We searched for the thickness of a film with (10-10) faces that brought the density of states near the Fermi level of NiPd (R-3m) to 1.705 states/eV per atom, within 0.002 states/eV per atom, using LDA calculations performed with Quantum ESPRESSO 7.5. The grid of settings comprised 3.8, 4.6, 5.3 and 6.1 Å only.

The search began at 4.6 Å, where the value was 1.710 states/eV per atom.

The result exceeded the target. With only one point available, the direction of change was unknown, and a further run at 3.8 Å gave 1.825 states/eV per atom.

The change was in the wrong direction. Moving to the other side, to 5.3 Å, gave 1.705 states/eV per atom.

This lay close enough to the target of 1.705 states/eV per atom, and the search stopped after three runs.